Task: find the biaxial strain in the (001) plane that gave Sc5AlN6 (C2/m) a volume per atom of 11.450 Å³, to within 0.030 Å³. The calculations were done with PET-OMat-S in UPET. Runs could be carried out only at 0, +1, +2 and +3 %, so the search was restricted to these settings.

The search started with a run at 0 %, which gave 11.076 Å³.
Given a value that was too low, and given that stretching a crystal usually gives it more volume, the search moved to +2 %. The calculation returned 11.430 Å³.
With the result inside the tolerance around the target of 11.450 Å³, the search finished after two runs.